Screening crystals that contain indium by formation energy

The aim is to find, among 12 crystals that contain indium, one whose formation energy is −1.45 eV/atom within 0.08 eV/atom. Candidates are done one at a time, with PBEsol in VASP. The mean atomic mass of each candidate is listed below. These values are already known.

```
candidate   structure  mean atomic mass (u)
Zn2InAgSe4      I-42m                 83.67
InPtSn           Pmmn                142.87
Sr2NbInO6       Fm-3m                 47.90
Y3Sc3InN7         R3m                 43.89
InCuSi2O6        C2/c                 33.05
In2NiAgPd        P3m1                100.52
Ta3Nb3In2        Pmm2                131.40
Al2GaInS6       P-3m1                 43.09
AlInSe2          C2/c                 74.94
In2CoNi        P4/mmm                 86.82
GaIn3Te4          P-1                115.57
Cs2InCuCl6      Fm-3m                 65.69
```

Among crystals that contain indium, those with a higher mean atomic mass mostly have a higher formation energy. Earlier results show this. The search uses it. The search starts with Ta3Nb3In2. The result is 0.05 eV/atom. The value is too high. So the next pick is AlInSe2, whose mean atomic mass is lower, at 74.94 u. It gives −0.64 eV/atom. The result lies above the target. Next is Y3Sc3InN7, with a lower mean atomic mass of 43.89 u. It gives −1.64 eV/atom. The linear estimate from the last two results is a mean atomic mass of about 49.79 u. Among the remaining candidates, Sr2NbInO6 is nearest, with 47.90 u. The result is −2.69 eV/atom. This is a step away from the target, contrary to the rule of thumb. The mean atomic mass of Sr2NbInO6 did not predict it well. The search continues. Since the value is below the target, a crystal with a higher mean atomic mass is chosen next. This is Cs2InCuCl6 (65.69 u), which gives −1.41 eV/atom. This crystal meets the target of −1.45 eV/atom. The search stops here.